The question was at which pressure the density of TaAlCu (Amm2) would be 10.125 g/cm³, with a tolerance of 0.030 g/cm³. It was answered by runs with EAM in LAMMPS. Calculations could be carried out only at 0, 2, 4 and 6 GPa.

The search began at 2 GPa, where the calculation gave 10.045 g/cm³. 6 GPa was tried next and gave 10.345 g/cm³. It had been chosen because the value was too low and because pressure raises the density. A linear estimate from the last two runs gave about 3.1 GPa, and the calculation was therefore made at 4 GPa, the nearest setting, yielding 10.199 g/cm³. The search ended without a matching setting. Between 2 GPa and 4 GPa, which were adjacent, the results bracketed 10.125 g/cm³ without either lying within the tolerance. The nearest value, 10.199 g/cm³, belonged to 4 GPa. A straight line through both results crossed 10.125 g/cm³ near 3.0 GPa.